The question was at which pressure the lattice parameter b of Hf3SiO8 (P2/m) would reach 3.1254 Å, within 0.0020 Å, and we answered it with SevenNet-0 calculations in SevenNet 0.13.0. Only the settings 0, 4, 8 and 12 GPa are admissible for the calculations.

We started at 4 GPa and got 3.1130 Å. Since pressure usually shortens the lattice parameters, and our value was too low, we went to 0 GPa next. It came out at 3.1267 Å. This result was close enough to the target of 3.1254 Å, and the search ended after two runs.